For FeNiPdPt (Pmmm), the strain along [010] under uniaxial stress is to be found at which the density equals 12.662 g/cm³ within 0.005 g/cm³. Runs are made with PBE in SIESTA 5.4.2. The available settings are restricted to -1, 0, +1 and +2 %.

A first calculation is made at 0 %, with the result 12.616 g/cm³.

A value that is too low has been obtained up to this point. Given that stretching a crystal usually lowers its density, the next run is made at -1 %. The result is 12.662 g/cm³. The target of 12.662 g/cm³ is thus reached within the tolerance, and the search ends here.